Among 14 crystals that contain tellurium, one with a formation energy of −0.2270 eV/atom is sought, within 0.0300 eV/atom. The candidates are calculated one by one with PBE+D3(BJ) in VASP.

For reference, the table gives the volume per atom of all candidates. The numbers are from earlier calculations.

```
candidate	volume per atom (Å³)
WMoTeSe3 (P2/m)	20.941
Pt2TeSe2S (Pm)	20.427
HfMoTeS3 (P3m1)	20.358
MoTeSe (Pnma)	21.853
Zr2HfTiTe8 (P2/m)	27.604
InBiSb4Te9 (Cm)	31.589
VInTe2Se2 (P-6m2)	23.885
W3SnTe5Se3 (Pm)	23.989
W3MoTe3Se4S (Pm)	21.168
ZrPtTe2Se2 (Pm)	24.065
Al2Bi2Te3 (R-3m)	28.381
Bi2As2Te5Se (P2/m)	29.777
GaInBi4Sb2Te12 (Pm)	31.649
Ce2TeO2 (I4/mmm)	20.286
```

Among crystals that contain tellurium, a larger volume per atom usually goes with a higher formation energy. The search uses this to pick the next candidate.

The first crystal tried is Ce2TeO2, with a formation energy of −2.8641 eV/atom. This is too low. So a crystal with a larger volume per atom is next: GaInBi4Sb2Te12, with 31.649 Å³. It gives −0.1886 eV/atom. From a straight line through the last two results, the volume per atom should be about 31.486 Å³. InBiSb4Te9, with 31.589 Å³, is the nearest one left. It gives −0.1622 eV/atom. InBiSb4Te9 did not follow the tendency. Its result is further from the target. The volume per atom is not the whole story, and the search goes on. As the result lies above the target, the next choice is Bi2As2Te5Se, with a smaller volume per atom of 29.777 Å³. It gives −0.1047 eV/atom. This goes against the rule of thumb. Bi2As2Te5Se moved the result away from the target. Factors other than the volume per atom play a part. Since the result is too high, I moved to Zr2HfTiTe8, whose volume per atom is smaller at 27.604 Å³. The result is −0.8139 eV/atom. The last two results, joined by a straight line, suggest a volume per atom of about 29.402 Å³. Al2Bi2Te3 is nearest among those left, at 28.381 Å³. It gives −0.2256 eV/atom. Al2Bi2Te3 gives −0.2256 eV/atom, which meets the target.